### A search among crystals of two elements for a given volume per atom

Which of 12 crystals of two elements has a volume per atom of 16.0 Å³, within 0.2 Å³? To find out, we calculate the volume per atom for one candidate after another with EAM in LAMMPS 22 Jul 2025.

For guidance, the table below gives the known mean atomic mass of each candidate.

```
candidate,structure,mean atomic mass (u)
Ag3Pt,Pmmm,130
AgAu4,C2/m,179
TaMo6,Fmmm,108
Al7Ag,R-3m,37
AlFe3,Fm-3m,49
ZrNi3,P6_3/mmc,67
Ag3Au,R-3m,130
Fe7W,Im-3m,72
Cu2Pb,I4/mmm,111
AlCu3,P2_1/m,54
Al3Pt,P4/mmm,69
CoAg,NiAs type,83
```

To pick candidates, we rely on what earlier results for crystals of two elements show: those with a higher mean atomic mass mostly also have a larger volume per atom. The first candidate is AgAu4, and its volume per atom comes out as 16.9 Å³. The target lies below this value. The next crystal should have a lower mean atomic mass, and Ag3Pt, at 130 u, is chosen. Its result is 16.0 Å³. That does it: Ag3Pt comes out at 16.0 Å³, within the tolerance of the target, after two runs altogether.